Reaching a set lattice parameter c in Ga3InO6 (Cm) by changing the share of Ga replaced by Al

Target: a lattice parameter c of 6.006 Å for Ga3InO6 (Cm), with a tolerance of 0.007 Å. We vary the share of Ga replaced by Al and calculate each case with MACE-MPA-0 in MACE. The available runs are at 0, 33.3, 66.7 and 100 % only.

We start at 66.7 % and get 5.891 Å.

Too low, and with a single point the direction is unclear. A second run at 100 % gives 5.867 Å.

The result moved away from the target, so the next run is at 33.3 %, the other way: 5.981 Å.

Right direction, too short a step. At 0 %, further on, we get 6.008 Å.

The search ends at 0 % with 6.008 Å, after four runs.

For exactly 6.006 Å, interpolation gives a setting of about 2.5 %.